## Which of the crystals that contain fluorine has the density we are after?

The search is for one of 13 crystals that contain fluorine with a density of 2.99 g/cm³, give or take 0.05 g/cm³. Each candidate is calculated in turn with MACE-MPA-0 in MACE 0.3.16.

The mean atomic mass of every candidate is already known:

```
candidate	structure	mean atomic mass (u)
NaMnF3	cubic perovskite	26.98
CrAlF5	Immm	24.85
RbK2Mn2F7	I4/mmm	33.88
LiMnF3	R-3c	23.77
MgZn3F8	Immm	31.04
RbMgF3	cubic perovskite	33.35
MnNiF6	R-3	28.45
Cs2LiMoF6	Fm-3m	48.27
Cs2ZnMoF6	Fm-3m	54.11
Li4Cl3F	Pm-3m	19.14
KMgF3	cubic perovskite	24.08
MgMn3F8	Immm	28.43
CaMgF4	P4/mmm	23.40
```

Previous results give us a rule of thumb for crystals that contain fluorine. When their mean atomic mass is higher, their density is mostly higher too, and this guides the choice.

MgZn3F8 goes first, and its density comes out at 4.27 g/cm³. The value lies above the target. A crystal with a lower mean atomic mass should help, so Li4Cl3F (19.14 u) is next, giving 2.02 g/cm³. The last two results, joined by a straight line, reach the target at a mean atomic mass of about 24.27 u. Among the remaining crystals, KMgF3 is nearest with 24.08 u, giving 3.01 g/cm³. This is the crystal we were looking for.